To find a crystal among 10 films that contain oxygen with a density of states near the Fermi level of 0.68 states/eV per atom, within 0.01 states/eV per atom, the candidates were calculated one by one with LDA, using VASP.

The mean nearest-neighbour distance of each candidate was already known from earlier calculations and is listed below.

| candidate | crystal structure | film | mean nearest-neighbour distance (Å) |
|---|---|---|---|
| MgCuO2(001) | I4_1/amd | 9.1 Å | 2.001 |
| VO2(001) | P4_2/mnm | 4.1 Å | 1.801 |
| MoSnO4(100) | Cmmm | 9.9 Å | 1.983 |
| TiWO4(100) | I-4m2 | 5.8 Å | 1.864 |
| IrWO4(010) | Cmmm | 13.3 Å | 1.947 |
| VRuO4(010) | Cmmm | 9.9 Å | 1.852 |
| Mg2SeO(001) | – | 8 Å, Se at the surface | 2.348 |
| CoNi2O3(001) | Immm | 8.9 Å | 1.933 |
| NbWO4(100) | Cmmm | 13.9 Å | 1.956 |
| NaFeO2(11-20) | R-3m | 5.7 Å | 1.952 |

Earlier results for films that contain oxygen showed that those with a larger mean nearest-neighbour distance mostly had a lower density of states near the Fermi level, and this guided the choice of candidates.

1. The calculation for NaFeO2(11-20), the first candidate, gave 0.52 states/eV per atom.
2. This was too low, so a crystal with a smaller mean nearest-neighbour distance was tried next: VRuO4(010), with a mean nearest-neighbour distance of 1.852 Å. It gave 0.68 states/eV per atom.

After two runs, VRuO4(010) was found to meet the target with 0.68 states/eV per atom.